Among 11 crystals that contain gallium, which reaches a band gap of 0.767 eV to within 0.090 eV? VASP calculations with LDA, one candidate at a time, will tell. Structures were relaxed beforehand with PBEsol.

Already available for every candidate is its mean atomic mass:

| candidate | mean atomic mass (u) |
|---|---|
| AlGaO3 (Cm) | 28.9 |
| GaN (wurtzite) | 41.9 |
| GaIn3Sb3As (Pmm2) | 106.8 |
| Y2GaInO6 (P-6m2) | 45.8 |
| AlGa7Pt4 (Amm2) | 107.9 |
| Al2Ga3InAs6 (Cm) | 69.0 |
| Al6Ga (C2/m) | 33.1 |
| Ga12Co3Ir (Amm2) | 75.4 |
| Al2Ga3As5 (R3m) | 63.8 |
| AlGa3In2N6 (P31m) | 45.8 |
| AlGa3As3P (Pm) | 61.5 |

Among crystals that contain gallium, a higher mean atomic mass has mostly gone with a smaller band gap in earlier results, and the search uses this.

GaIn3Sb3As comes first and gives 0.000 eV. Too low, so next comes a crystal with a lower mean atomic mass: Ga12Co3Ir, at 75.4 u. It gives 0.000 eV. Since that is too low, AlGa3As3P, with a lower mean atomic mass of 61.5 u, is next. Result: 0.908 eV. The linear estimate is a mean atomic mass of about 63.7 u. Of the remaining candidates, Al2Ga3As5 comes closest with 63.8 u, and it gives 0.716 eV. This is the crystal that was looked for. Total: four runs.